The task is to find, among 12 crystals that contain cobalt, a crystal whose volume per atom is 14.27 Å³ within 0.50 Å³. The calculations use PBE in VASP. They are done one candidate at a time. We already know the mean atomic mass of every candidate. It is listed below:

| candidate | structure | mean atomic mass (u) |
|---|---|---|
| CoW3 | Cu3Au type | 153 |
| GaCo4 | F-43m | 61 |
| CoBrO | P-6m2 | 52 |
| CdCoCl4 | Cmmm | 52 |
| CoO | R-3m | 37 |
| CoC | P4/mmm | 35 |
| CoBi | rock salt | 134 |
| Al4Fe3Co | P4/mmm | 42 |
| GaCo | P6/mmm | 64 |
| Co3SbN | Pm-3m | 63 |
| Al6Co5Ni | P4/mmm | 43 |
| Fe3Co2 | P-3m1 | 57 |

Earlier results for crystals that contain cobalt show a trend. Those with a higher mean atomic mass mostly have a larger volume per atom. We use this to guide the choice. Starting with CoBi, we obtain 19.68 Å³. We are above the target. We pick a crystal with a lower mean atomic mass. That is GaCo, with 64 u, and it gives 14.50 Å³. So GaCo is the answer: it gives 14.50 Å³. The search used two runs.